The task is to find the share of N replaced by P at which Al2GaInN4 (Pm) has a mean nearest-neighbour distance of 2.141 Å, to within 0.020 Å. The calculations use PBE in VASP 6.6.1. The choice of settings is limited to 0, 25, 50, 75 and 100 %.

At 75 %, the first calculation yields 2.185 Å.

Since the value is too high and the direction is unknown, we try 50 %. This gives 2.104 Å. Both neighbouring settings, 50 % and 75 %, miss the tolerance, although the target of 2.141 Å lies between their results. The search therefore reports 50 % as the closest, with 2.104 Å. Interpolating linearly between the two results gives an estimate of about 61 %.